The task is to find the pressure that puts the change in volume per atom of GeSnS2O2 (Cmmm) at -8.065 %, with a tolerance of 0.500 %. We calculate with PBE, using VASP. The available settings are 4, 8, 12 and 16 GPa. There are no runs at any other setting.

First run, at 12 GPa: -9.167 %. That is too low, and one run does not tell us which way to go. So a second run at 4 GPa: it gives -3.752 %. The results at 4 GPa and 12 GPa bracket the target. We try 8 GPa, which lies between them: -6.704 %. The search ends without a match. The target of -8.065 % falls between the results for 8 GPa and 12 GPa, which are neighbours, but both miss the tolerance. 12 GPa comes closest with -9.167 %. Interpolating linearly gives about 10.2 GPa for the target.